**How the lattice parameter a of SiGeO4 (P6_3) depends on pressure**

I ran PBE in VASP to find the pressure at which SiGeO4 (P6_3) reaches a lattice parameter a of 4.73 Å. The tolerance was 0.02 Å. The runs are limited to 0, 3, 6, 9 and 12 GPa.

I started at 0 GPa. That gives 5.14 Å. The current value is too high. The relevant fact here is that pressure usually shortens the lattice parameters. Following it, the next setting is 3 GPa. That run gives 4.98 Å. A straight line through the last two runs reaches the target at about 7.7 GPa. The nearest available setting is 9 GPa, which gives 4.79 Å. From the last two runs, a linear estimate gives about 10.9 GPa. The closest available choice is 12 GPa. The result there is 4.72 Å. That is close enough to the target of 4.73 Å, and I stopped there.